One candidate at a time, the formation energy of 11 crystals of space group I4/mmm that contain oxygen is calculated with MACE-MPA-0 in MACE until one lies within 0.07 eV/atom of -2.81 eV/atom.

From earlier calculations, the volumes per atom of the candidates are as follows.

\begin{tabular}{lr}
\hline
candidate & volume per atom (Å³) \\
\hline
Bi2SeO2 & 19.065 \\
Zr3Ti2O10 & 10.671 \\
Ca3SeO2 & 18.825 \\
Li2PbSb2O7 & 12.410 \\
Sb2SeO2 & 17.488 \\
InCd2PO2 & 17.769 \\
Al2SeO2 & 12.452 \\
SrLi2Nb2O7 & 12.445 \\
HfNb2O6 & 10.757 \\
Sr5Se4O & 28.981 \\
Sr3Rh2O7 & 13.603 \\
\hline
\end{tabular}

The choice draws on earlier results for crystals of space group I4/mmm that contain oxygen: those with a larger volume per atom mostly show a higher formation energy.

The first candidate is Sb2SeO2, with a formation energy of -0.97 eV/atom.

Since the result is above the target, the next candidate has a smaller volume per atom. The choice is Zr3Ti2O10 (10.671 Å³), which gives -3.20 eV/atom.

Drawing a straight line through the two latest results gives a volume per atom of about 11.863 Å³. Among the remaining crystals, Li2PbSb2O7 (12.410 Å³) is nearest, with a result of -1.66 eV/atom.

A straight line through the last two results puts the target at a volume per atom of about 11.111 Å³. Of those left, HfNb2O6 comes nearest (10.757 Å³), and it gives -2.84 eV/atom.

With -2.84 eV/atom, HfNb2O6 meets the target of -2.81 eV/atom, after four runs.